### The ionisation energy across films with (100) faces: finding a match to a target

The task is to find, among 8 films with (100) faces, a crystal whose ionisation energy is 9.854 eV to within 0.040 eV. Candidates are computed one by one with HSE06 in the unnamed plane-wave code. The geometries used here come from an earlier relaxation with PBEsol.

Earlier calculations give the following values of band gap for the candidates.

| candidate | crystal structure | film | band gap (eV) |
|---|---|---|---|
| Sr2Fe2Se2OF2(100) | I4/mmm | 4.0 Å | 1.8 |
| AlIn2Sb2As(100) | Imm2 | 8.8 Å | 1.4 |
| Mg2SiSnN4(100) | I-4 | 11.8 Å | 0.6 |
| SiO2(100) | P4_12_12 | 5.0 Å | 7.6 |
| BaSrCu2O3(100) | – | 13 Å, Sr at the surface | 3.2 |
| Cs3Rb3IBr2Cl3(100) | Cmm2 | 8.7 Å | 4.7 |
| AlGa4As3P2(100) | I-4m2 | 7.9 Å | 1.7 |
| Li2ScInO4(100) | I-4m2 | 6.4 Å | 3.9 |

The choice is guided by what earlier results show for films with (100) faces, namely that a larger band gap mostly comes with a higher ionisation energy.

The search begins with Sr2Fe2Se2OF2(100), which gives 5.112 eV.

The value is below the target, so we turn to a crystal with a larger band gap. For Cs3Rb3IBr2Cl3(100), at 4.7 eV, the result is 5.721 eV.

The result lies below the target. We therefore move to SiO2(100), with a larger band gap of 7.6 eV, and obtain 9.843 eV.

The search is therefore over: this crystal meets the requirement.